**K4CdP2 (R-3m): volume per atom as controlled by strain along [11-20] under uniaxial stress**

Target: a volume per atom of 36.52 Å³ ± 0.02 Å³ for K4CdP2 (R-3m). The setting varied is strain along [11-20] under uniaxial stress, and each run is a SevenNet-l3i5 calculation in SevenNet 0.13.0. The available settings are limited to -1.6, -0.8, 0, +0.8 and +1.6 %.

At 0 %, the starting point, the result is 36.63 Å³.

The value so far is too high. Since stretching a crystal usually gives it more volume, the next run used -0.8 %, which gave 36.52 Å³. This is within the tolerance of the target, so the search ends here.